# Screening crystals of space group R3 for a target volume per atom

The target was a volume per atom of 20.3 Å³, within 0.4 Å³. The candidates were 11 crystals of space group R3. I calculated one at a time, with MACE-MPA-0 in MACE 0.3.16. For guidance I used the mean atomic mass, which is known for all of them:

| candidate | mean atomic mass (u) |
|---|---|
| Pd3PtSi4 | 78 |
| TiMn2SnO6 | 37 |
| MgSn2PbO6 | 56 |
| Pd4Te3S5 | 81 |
| MgTiGeSnO6 | 36 |
| TiAl2BiO6 | 41 |
| Li7TaO6 | 23 |
| Sc3GaO6 | 30 |
| Al3GaS6 | 34 |
| Ga2InP3 | 58 |
| ScAl3O6 | 22 |

I chose by mean atomic mass. In earlier results for crystals of space group R3, crystals with a higher mean atomic mass mostly have a larger volume per atom.

MgTiGeSnO6 came first, with a result of 12.1 Å³. The result was below the target. So I went to a higher mean atomic mass and chose Pd3PtSi4 (78 u). That gave 14.3 Å³. That is too low, so I picked a crystal with a higher mean atomic mass: Pd4Te3S5, at 81 u. It gave 20.4 Å³. That matches 20.3 Å³ within the tolerance. This is the one. It took three runs.